Runs with PET-MAD-S 1.6 in UPET are to find the biaxial strain in the (0001) plane at which the volume per atom of CaMg2As2 (P-3m1) is 23.57 Å³, within 0.04 Å³. The settings are limited to -0.75, 0, +0.75 and +1.5 %.

Run 1, at 0 %, gives 23.32 Å³. Value too low. Because stretching a crystal usually gives it more volume, the search moves to +0.75 %. Result: 23.58 Å³.

This lies within tolerance. No further runs are needed. By interpolation between runs, 23.57 Å³ itself lies at about +0.721 %.